Goal: among 14 crystals of space group P4_2/mmc, find one with a density of states near the Fermi level of 0.314 states/eV per atom, within 0.020 states/eV per atom. Density of states near the Fermi level is calculated one candidate at a time with PBE in Quantum ESPRESSO. For each candidate, volume per atom is already known from earlier calculations:

\begin{tabular}{lr}
\hline
candidate & volume per atom (Å³) \\
\hline
MnO & 11.586 \\
MoH & 9.509 \\
CuO & 11.193 \\
W3Mo & 16.311 \\
CoO & 9.656 \\
CuSe & 21.590 \\
FeO & 10.216 \\
ReW3 & 16.058 \\
SrHgN & 22.378 \\
NiH & 7.057 \\
CuS & 18.300 \\
SrInN & 22.561 \\
ZrH & 13.096 \\
TaW3 & 16.840 \\
\hline
\end{tabular}

Earlier results for crystals of space group P4_2/mmc show that a larger volume per atom mostly comes with a lower density of states near the Fermi level. This guides the choice of candidate.

Starting with ZrH, the density of states near the Fermi level comes out as 0.542 states/eV per atom. This is too high, so a crystal with a larger volume per atom comes next: TaW3, whose volume per atom is 16.840 Å³. It gives 0.666 states/eV per atom. TaW3 moves away from the target despite its volume per atom. The rule of thumb is only rough. Result too high. Next candidate SrHgN, volume per atom 22.378 Å³, larger than before. Result 0.308 states/eV per atom. That matches the target of 0.314 states/eV per atom, so this crystal is the answer. Search closed after three runs.